### Searching crystals of space group R-3m for a target band gap

Can one of 12 crystals of space group R-3m reach a band gap of 2.9 eV? A match within 0.1 eV counts. We test candidates one after another with HSE06, run in VASP 6.6.1. Before these calculations, the structures had been relaxed with PBEsol.

For each candidate, the table shows its known mean atomic mass.

| candidate | mean atomic mass (u) |
|---|---|
| Ge2SeS | 64.1 |
| YInN2 | 57.9 |
| AgRu | 104.5 |
| NaYS2 | 44.0 |
| NaScS2 | 33.0 |
| NaSbSe2 | 75.7 |
| MgCN2 | 16.1 |
| Sr2NCl | 56.2 |
| ZnPbS2 | 84.2 |
| NaLaS2 | 56.5 |
| MgCdSe2 | 73.7 |
| SrEu2P2O8 | 44.7 |

For crystals of space group R-3m, earlier results point one way. When the mean atomic mass is higher, the band gap is mostly smaller. That helps decide which candidate to try.

For NaYS2, the first candidate, the band gap is 3.2 eV.

The result is above the target. We turn to a crystal with a higher mean atomic mass: SrEu2P2O8, at 44.7 u. Its result is 3.4 eV.

This goes the wrong way. SrEu2P2O8 did not follow the trend, which shows that the mean atomic mass alone does not decide. We continue. To bring the value down, we need a higher mean atomic mass. Sr2NCl has 56.2 u and gives 2.9 eV.

This crystal is the one that was sought, and the search stops.